Runs with RPBE in SIESTA 5.4.2 are made on 11 films with (11-20) faces, one candidate at a time, to find one with an electron affinity of 3.308 eV to within 0.090 eV. The crystal structures had been relaxed beforehand with PBEsol. From earlier work, the band gap of each candidate is as follows.

| candidate | crystal structure | film | band gap (eV) |
|---|---|---|---|
| AlInSbP(11-20) | R3m | 4.2 Å | 1.79 |
| AlIn2AsP2(11-20) | P3m1 | 8.2 Å | 1.35 |
| GaInN2(11-20) | P3m1 | 8.4 Å | 0.89 |
| ZnSnN2(11-20) | P3m1 | 6.8 Å | 0.25 |
| MgZn3S4(11-20) | P3m1 | 9.6 Å | 3.26 |
| LaMg2TaO6(11-20) | R-3 | 8.4 Å | 3.47 |
| CdHgTeSe(11-20) | R3m | 4.5 Å | 1.87 |
| Y2AlInN4(11-20) | P3m1 | 9.0 Å | 1.24 |
| In4AsP2N(11-20) | R3m | 10.1 Å | 0.60 |
| ZnHg4Se5(11-20) | R3m | 4.3 Å | 1.80 |
| Al5AsP2N2(11-20) | R3m | 3.6 Å | 1.84 |

The choice is steered by earlier results for films with (11-20) faces, in which band gap and electron affinity mostly move in opposite directions, a larger band gap going with a smaller electron affinity.

1. The first candidate is Al5AsP2N2(11-20), and its electron affinity comes out as 3.409 eV.
2. Above target, hence a candidate with a larger band gap: CdHgTeSe(11-20), with 1.87 eV, giving 3.383 eV.

That matches the target of 3.308 eV. Search closed after two runs.